### Finding a crystal with a target band gap among crystals that contain silicon

We want to find which of 10 crystals that contain silicon has a band gap of 2.944 eV, within 0.100 eV. We calculate the band gap for one candidate at a time with PBEsol in Quantum ESPRESSO. Each candidate's mean nearest-neighbour distance is known from earlier calculations. The values are as follows.

| candidate | structure | mean nearest-neighbour distance (Å) |
|---|---|---|
| HfPdRuSi2 | I-4m2 | 2.4545 |
| Ti2SiGe3 | P3m1 | 2.2733 |
| SiGeC2O8 | P1 | 1.4558 |
| ZrSi2C3 | P6_3mc | 1.9370 |
| SrZrRu6Si4 | P6/mmm | 2.5156 |
| TiSiO4 | Cmmm | 1.8253 |
| SrSiN2 | P2_1/c | 1.9403 |
| SnSiO4 | C222_1 | 1.6842 |
| Ni2SiGe | Pmc2_1 | 2.2919 |
| La4MnFeCo2Si4 | I-42m | 2.5375 |

Earlier results show a trend for crystals that contain silicon. When their mean nearest-neighbour distance is larger, their band gap is mostly smaller, so I let this guide the choice.

Our first calculation treats ZrSi2C3 and gives a band gap of 0.574 eV. Because the result is too low, we move to a smaller mean nearest-neighbour distance and choose SnSiO4 (1.6842 Å). Its result is 3.010 eV. This matches 2.944 eV within the tolerance, so the search ends here after two runs.